The aim was a mean nearest-neighbour distance of 2.7096 Å for TiNbRu2 (P4/mmm), within 0.0010 Å, by adjusting the biaxial strain in the (001) plane. All runs were PBE calculations in VASP. The calculations can only be run at -1, 0, +1 and +2 %.

The first run, at 0 %, gave 2.7134 Å.

So far the value had come out too high. As stretching a crystal usually moves its atoms apart, the sensible next step was -1 %, and that run gave 2.7095 Å.

That falls within the tolerance, so no further runs were needed.

Exactly 2.7096 Å would, by interpolation between the runs, correspond to about -0.97 %.